Calculations with LDA in GPAW, performed for one candidate at a time, were used to find which of 15 crystals that contain lanthanum has a mean nearest-neighbour distance of 2.9244 Å, within 0.0600 Å.

Each candidate's mean atomic mass, known in advance, appears in the table below.

| candidate | structure | mean atomic mass (u) |
|---|---|---|
| LaTaSiGeO8 | I-4m2 | 45.7 |
| LaGe2 | P6/mmm | 94.7 |
| LaTl3 | Cu3Au type | 188.0 |
| LaAs | zinc blende | 106.9 |
| LaAs | rock salt | 106.9 |
| LaP | rock salt | 84.9 |
| LaYH6O6 | P-6 | 23.6 |
| LaAgPb2 | P4/nmm | 165.3 |
| LaH | NiAs type | 70.0 |
| LaRh2Ge2 | I4/mmm | 98.0 |
| LaVO4 | I4_1/amd | 42.3 |
| LaPd2Ge2 | I4/mmm | 99.4 |
| KLaZr2O6 | I-42m | 45.6 |
| LaRu2Si2 | I4/mmm | 79.4 |
| LaPb3 | Cu3Au type | 190.1 |

Guided by earlier results for crystals that contain lanthanum, candidates were chosen on the basis that a higher mean atomic mass mostly goes with a larger mean nearest-neighbour distance among them. With LaVO4 as the first candidate, the mean nearest-neighbour distance is 1.8134 Å. Next, LaAs (zinc blende) was chosen for its higher mean atomic mass of 106.9 u, since the previous value was too low. It yields 2.8864 Å. With this result within the tolerance, the crystal meets the target of 2.9244 Å, and no further candidates were examined.